**Finding a crystal with a given linear thermal expansion coefficient at 300 K among crystals that contain hydrogen**

Among 12 crystals that contain hydrogen, we look for a linear thermal expansion coefficient at 300 K of 4.9 ×10⁻⁶/K within 1.0 ×10⁻⁶/K. Candidates are run one after another with PBEsol in VASP.

From earlier calculations, the Debye temperature of every candidate is already known:

| candidate | elastic Debye temperature (K) |
|---|---|
| K2HF (P4/mmm) | 325 |
| Sr4H4BrCl3 (I4mm) | 310 |
| MgH2 (rutile) | 727 |
| BaHI (P4/nmm) | 197 |
| CaH2 (fluorite) | 597 |
| SrH2 (fluorite) | 377 |
| Mg2RuH6 (Fm-3m) | 652 |
| Cs2HF (P4/mmm) | 163 |
| Sr3Ga3SiGe2H3 (R3) | 371 |
| BaSr2Al3Ge3H3 (R3) | 374 |
| BaH2 (fluorite) | 262 |
| NbH2 (fluorite) | 590 |

The choice is guided by earlier results for crystals that contain hydrogen: where the Debye temperature is higher, the linear thermal expansion coefficient at 300 K is mostly smaller.

For K2HF, the first candidate, the result is 38.1 ×10⁻⁶/K. Above target, so we choose a higher Debye temperature. MgH2 (727 K) gives 4.8 ×10⁻⁶/K. Target met: MgH2 yields 4.8 ×10⁻⁶/K, using two runs in total.